ZnNiSn2 (P-3m1): biaxial strain in the (11-20) plane required for a given volume per atom

Task: find the biaxial strain in the (11-20) plane at which the volume per atom of ZnNiSn2 (P-3m1) reaches 18.512 Å³, within 0.020 Å³. Calculations use PBEsol in SIESTA. The available settings are limited to -1.5, -1, -0.5 and 0 %, and no runs are possible in between.

Starting at 0 %, the result is 18.765 Å³.

Status: the value is too high. It is known that stretching a crystal usually gives it more volume. Setting -0.5 % lies on the side this indicates, and its result is 18.663 Å³.

The last step went the right way but not far enough. The next run, at -1.5 %, gives 18.477 Å³.

Runs at -1.5 % and -0.5 % lie on either side of the target. At -1 %, in between, the value is 18.570 Å³.

Between -1.5 % and -1 % there is no further setting to try, and the target of 18.512 Å³ sits between their results without either being close enough. The nearest value is 18.477 Å³, from -1.5 %. Interpolation between the two points puts the target at about -1.31 %.